### Finding the biaxial strain in its plane at which ZrSe3 (single layer) has a given electron affinity

The task is to find the biaxial strain in its plane at which ZrSe3 (single layer) has an electron affinity of 4.986 eV. A deviation of 0.006 eV is allowed. Each run is a calculation with optB86b-vdW, done in VASP. Only the following settings can be computed: -0.8, 0, +0.8 and +1.6 %.

Start with 0 %. The calculation returns 5.072 eV. The value is above the target. We do not yet know the direction. A second run at −0.8 % gives 5.114 eV. A linear estimate from the last two runs gives about +1.64 %. The nearest available setting is +1.6 %. There we get 4.984 eV. This is within the tolerance, so the search ends.